# Finding the share of Sb replaced by P that gives BSb (zinc blende) the wanted volume per atom

The aim here is to find the share of Sb replaced by P at which BSb (zinc blende) has a volume per atom of 15.537 Å³, within 0.300 Å³. The calculations use LDA in the unnamed plane-wave code. We only have calculations at 0, 25, 50, 75 and 100 %, so those are the settings to choose from.

We start at 50 %, which gives 14.129 Å³.

The target is higher than that, but one point isn't enough to know which way to go. A run at 0 % gives 17.406 Å³.

Drawing a straight line through the last two results puts the target near 29 %. The nearest setting we can use is 25 %, with a result of 15.692 Å³.

It is within the tolerance, so the search is done after three runs.